## A search over the biaxial strain in the (0001) plane for a given volume per atom of SrLi2HfGe2 (P-62m)

Using PBE in VASP 6.6.1, we searched for the biaxial strain in the (0001) plane at which the volume per atom of SrLi2HfGe2 (P-62m) equalled 20.575 Å³ within 0.020 Å³. Calculations were limited to the settings -0.5, 0, +0.5 and +1 %.

A first run was made at 0 %. It gave 20.393 Å³.

The result so far was too low. Since stretching a crystal usually gives it more volume, the next run used +1 %, which gave 20.576 Å³.

The value was within the tolerance of the target, which ended the search.